Our goal is a Debye temperature of 361 K, within 6 K, among 8 crystals that contain germanium. We compute the Debye temperature of one candidate after another with PBEsol in the unnamed code.

From earlier calculations, each candidate has the following mean nearest-neighbour distance:

| candidate | mean nearest-neighbour distance (Å) |
|---|---|
| Ge3TeSeS (P3m1) | 2.6838 |
| Hg2GeSnAs4 (I-4) | 2.5231 |
| PdGe (Pnma) | 2.4836 |
| GeSn2C (P6_3mc) | 2.3154 |
| SiGeSnN4 (P2_1/m) | 1.8058 |
| GeSn3Se2S6 (P1) | 2.3581 |
| ZnGeSb2 (I-42d) | 2.6220 |
| ZnCu2GeS4 (I-42m) | 2.2661 |

The choice follows a trend seen in earlier results for crystals that contain germanium. Those with a larger mean nearest-neighbour distance mostly have a lower Debye temperature. We begin the search with Ge3TeSeS and obtain 266 K. We need a higher value, so we choose PdGe, with a smaller mean nearest-neighbour distance of 2.4836 Å. Its result is 312 K. The last two results, on a straight line, place the target at a mean nearest-neighbour distance near 2.2703 Å. ZnCu2GeS4 lies closest with 2.2661 Å and gives 359 K. This crystal meets the requirement, and we end the search.